Worked exercise: using LDA in SIESTA, determine the pressure for which the density of WSeS (R3m) equals 9.367 g/cm³ to within 0.020 g/cm³. It should be borne in mind that the computations are limited to 0, 1, 2 and 3 GPa.

Starting at 2 GPa, the result is 9.268 g/cm³.

As the current value is too low and pressure raises the density, the search moves to 3 GPa. This gives 9.377 g/cm³.

This is within the tolerance, so the search stops here.